Finding the thickness of a film with (100) faces that gives InCd2CuS4 (I-42m) a target band gap

At which thickness of a film with (100) faces does the band gap of InCd2CuS4 (I-42m) reach 0.916 eV, within 0.020 eV? We answer this with r2SCAN calculations in VASP. The available settings are 5.6, 8.5, 11.3 and 14.1 Å, and no others can be used for a run.

The first run, at 5.6 Å, gives 1.296 eV. With the first run at one end of the range giving too high a value, the search can only continue toward the other end. The next step is 8.5 Å, which yields 1.149 eV. The last step went the right way but not far enough, so we go further, to 14.1 Å. This gives 0.930 eV. That is within the tolerance, and the search ends here.